# Adjusting biaxial strain in the (001) plane to reach a set volume per atom for InP (zinc blende)

At which biaxial strain in the (001) plane does the volume per atom of InP (zinc blende) reach 25.16 Å³, within 0.02 Å³? This is answered with Vashishta calculations in LAMMPS. Calculations can be carried out only at the following settings: -1, -0.5, 0, +0.5 and +1 %.

The search starts at 0 %, which gives 25.26 Å³. Because stretching a crystal usually gives it more volume, a value that is too high indicates which side to search next. The choice is -1 %, giving 25.04 Å³.

Drawing a straight line through the last two results points to about -0.45 %. At -0.5 %, the nearest setting available, the result is 25.15 Å³. Here the result falls within the tolerance, which concludes the search.